Here the task is to tune the pressure until the mean nearest-neighbour distance of Mg2Zn5O7 (R3m) is 1.926 Å, within 0.003 Å. The runs are done with PBEsol in VASP. Keep in mind that runs exist for 0, 4, 8, 12 and 16 GPa only.

Our first run is at 4 GPa. The result is 1.955 Å.

We move to 12 GPa, since the value so far is too high and pressure usually brings the atoms closer together. This run gives 1.925 Å. The result is within the tolerance, and the search is finished after two runs.